Sought: the biaxial strain in the (010) plane at which Si2GeO6 (C2) has a volume per atom of 14.855 Å³, within 0.060 Å³. Calculated with rigid-ion Morse in LAMMPS 22 Jul 2025. Runs are possible only at the following settings: 0, +1.2, +2.4 and +3.6 %.

The first run, at +2.4 %, gives 14.447 Å³.

So far the result is too low, and because stretching a crystal usually gives it more volume, the search moves to +3.6 %: 14.844 Å³.

That is close enough to the target, so the search stops here.